**Zr2HfN3 (C2/m): finding the strain along [001] under uniaxial stress that gives a chosen volume per atom**

Which strain along [001] under uniaxial stress puts the volume per atom of Zr2HfN3 (C2/m) at 11.491 Å³, within 0.008 Å³? Calculations with PBEsol in VASP 6.6.1 settle it. Runs are only available at -3, -2, -1 and 0 %.

I started at 0 % and got 11.651 Å³. The value is too high, and since stretching a crystal usually gives it more volume, the next run uses −1 %. It gives 11.600 Å³. Drawing a straight line through the last two results gives about −3.1 %. At −3 %, the closest setting, the result is 11.496 Å³. That meets the target of 11.491 Å³ within the tolerance, so no further runs are needed.